**A crystal with a chosen surface energy among films that contain magnesium**

This search covers 14 films that contain magnesium. The target surface energy is 1.154 J/m², within 0.090 J/m². Candidates are calculated one after the other with PBE in VASP. The mean nearest-neighbour distance of every candidate is known from earlier calculations:

\begin{tabular}{lrrr}
\hline
candidate & crystal structure & film & mean nearest-neighbour distance (Å) \\
\hline
Li2MgCd(110) & Heusler & 4.7 Å & 2.95 \\
Mg5ZnO6(100) & C2/m & 19.2 Å & 2.12 \\
Mg3ZnO4(100) & I4/mmm & 8.5 Å & 2.11 \\
Mg2BeCd2Te5(11-20) & R3m & 4.5 Å & 2.65 \\
YMgTl(10-10) & P-62m & 13.1 Å & 3.03 \\
MgPbO2(100) & P4/nmm & 4.8 Å & 2.06 \\
MgO(11-20) & P6\_3/mmc & 8.8 Å & 2.00 \\
Mg2CdO3(010) & Immm & 9.0 Å & 2.16 \\
MgHg2Te2Se(100) & I-4m2 & 6.9 Å & 2.74 \\
Mg2SiSnN4(100) & I-4 & 11.8 Å & 1.88 \\
MgZn2SeS2(11-20) & P3m1 & 5.9 Å & 2.35 \\
MgTa2O6(001) & P4\_2/mnm & 4.6 Å & 1.88 \\
MgAl2(100) & Cmcm & 8.3 Å & 2.87 \\
MgCdTe2(11-20) & R3m & 9.3 Å & 2.79 \\
\hline
\end{tabular}

Earlier results for films that contain magnesium show a trend. Those with a larger mean nearest-neighbour distance mostly have a lower surface energy. This guides the choice of candidates. Run 1 is for MgPbO2(100). It gives 1.038 J/m². The last result is too low, so the search moves to a smaller mean nearest-neighbour distance. MgO(11-20) (2.00 Å) gives 1.159 J/m². This crystal is the one sought. The search ends.